### Finding the biaxial strain in the (0001) plane that gives NiSe2 (CdI2 type) the wanted mean nearest-neighbour distance

In this exercise, the biaxial strain in the (0001) plane is varied until the mean nearest-neighbour distance of NiSe2 (CdI2 type) lies within 0.0020 Å of 2.4044 Å. The mean nearest-neighbour distance is calculated with r2SCAN+D3(BJ) in VASP. For this exercise, the available settings are limited to -2.4, -1.2, 0, +1.2 and +2.4 %.

The first run, at 0 %, gives 2.3798 Å. So far the result is too low, and it is known that stretching a crystal usually moves its atoms apart. The search therefore continues with +1.2 % and obtains 2.3924 Å. Next, a linear estimate from the last two runs gives about +2.3 %, so the run is made at +2.4 %. It gives 2.4056 Å. The target of 2.4044 Å is now met within the tolerance, and the search is complete.